Target: a volume per atom of 10.21 Å³ for LiNbO3 (R-3c), within 0.02 Å³. The setting varied is pressure, and the volume per atom is calculated with PBEsol using Quantum ESPRESSO. Runs are available only at 0, 1.5, 3, 4.5 and 6 GPa.

First, at 0 GPa: 10.59 Å³. At this stage the value is too high. Given that pressure lowers the volume per atom, 3 GPa is the setting to try. It returns 10.39 Å³.

From the last two points, a linear estimate places the target at about 5.7 GPa. The run at 6 GPa, the closest setting, returns 10.21 Å³. The result meets the target (10.21 Å³) within tolerance. Search complete.

Below is the complete list of runs, kept in the order they were performed.

\begin{tabular}{lr}
\hline
pressure (GPa) & volume per atom (Å³) \\
\hline
0 & 10.59 \\
3 & 10.39 \\
6 & 10.21 \\
\hline
\end{tabular}